ZrSnSe4 (single layer): solving for the share of Se replaced by S at a given mean nearest-neighbour distance

Target: a mean nearest-neighbour distance of 2.5719 Å for ZrSnSe4 (single layer), give or take 0.0060 Å. The setting to find is the share of Se replaced by S. Calculations are done with PET-MAD-S 1.6 in UPET 0.3.1. The available settings are 0, 25, 50, 75 and 100 %. There are no runs at any other setting.

We start at 25 %. That gives 2.6287 Å. Too high, and one run alone gives no direction. At 0 % the result is 2.7009 Å. Draw a straight line through the last two points: it hits the target near 45 %. We take 50 %, the closest setting, and get 2.6224 Å. A straight line through the last two runs reaches the target at about 82 %. The nearest available setting is 75 %, which gives 2.5895 Å. On a straight line through the last two results, the target sits at about 88 %. At 100 %, the nearest setting, we get 2.5721 Å. Inside the tolerance. The search finishes after five runs.